Calculations with WC, done in SIESTA 5.4.2, are used to find the pressure at which the lattice parameter a of K2AlAuI6 (P4/mmm) comes to 5.49 Å, within a tolerance of 0.01 Å. For reference, the available settings are 0, 2, 4 and 6 GPa, and no others.

At 0 GPa, the first calculation yields 5.69 Å.

It is known that pressure usually shortens the lattice parameters. With the current value too high, the next setting to try is 4 GPa, which yields 5.49 Å.

With this, the target of 5.49 Å is reached within the tolerance, and no further runs are needed.